Band gap of Ga6As5P (Cm) as a function of biaxial strain in the (001) plane

Calculations with PBE in Quantum ESPRESSO are used to identify the biaxial strain in the (001) plane that brings the band gap of Ga6As5P (Cm) to 0.452 eV, within 0.010 eV. The set of permitted settings comprises -2.25, -1.5, -0.75 and 0 % and nothing beyond these.

The starting point is -1.5 %, which gives 0.474 eV. The value exceeds the target, but one run gives no indication of the direction to take. A second run at 0 % gives 0.364 eV. As the target falls between the results for -1.5 % and 0 %, the next calculation is performed at -0.75 %, an intermediate setting. It returns 0.424 eV. Between the neighbouring settings -1.5 % and -0.75 % the computed value passes through the target of 0.452 eV, but neither calculation comes within the tolerance. The best available result is that of -1.5 %, at 0.474 eV, while a linear estimate between the two places the target near -1.17 %.

All of the runs are collected below, in the sequence in which they were made.

```
strain (%)	band gap (eV)
-1.5	0.474
0	0.364
-0.75	0.424
```